## Fe2Co2Ni (R3m): finding the right biaxial strain in the (0001) plane for a target net spin moment per atom

What biaxial strain in the (0001) plane puts the net spin moment per atom of Fe2Co2Ni (R3m) at 1.78 μB? Within 0.01 μB is good enough. We try settings one by one with PBE in the unnamed plane-wave code. Runs are possible at -4.5, -3, -1.5 and 0 %. That's the full list.

Start with -3 %. It comes out at 1.71 μB. The value is too low. To see which way it moves, we need a second run. At -4.5 % it's 1.60 μB.

Put a straight line through those two points. The target sits at roughly -2.0 %. We run -1.5 %, the nearest setting, and get 1.78 μB. This one is within the tolerance. So we are finished. It took three runs.